## Ca2ZrSnO6 (Fm-3m): solving for the pressure that yields a given minimum direct gap

This search looks for the pressure that brings the minimum direct gap of Ca2ZrSnO6 (Fm-3m) to 4.10 eV within 0.04 eV, using Quantum ESPRESSO 7.5 with PBEsol. You can choose from 0, 5, 10, 15 and 20 GPa. Other settings cannot be run.

We start at 0 GPa and get 3.73 eV.

With the first run at the end of the range already too low, every remaining candidate lies on one side. The workflow picks 10 GPa and obtains 4.13 eV. The result falls within the tolerance, which completes the search.